To find the biaxial strain in its plane at which the density of states near the Fermi level of HfTeSe (single layer) comes to 0.20 states/eV per atom (within 0.01 states/eV per atom), I ran PBEsol calculations in VASP. Keep in mind that calculations could only be done for -1, 0, +1 and +2 %.

At 0 %, the first calculation comes out at 0.24 states/eV per atom. That is too high, and one run doesn't show which way to go, so the second run is at +1 %. It gives 0.21 states/eV per atom. Close enough: the result is within tolerance, and two runs were needed in total.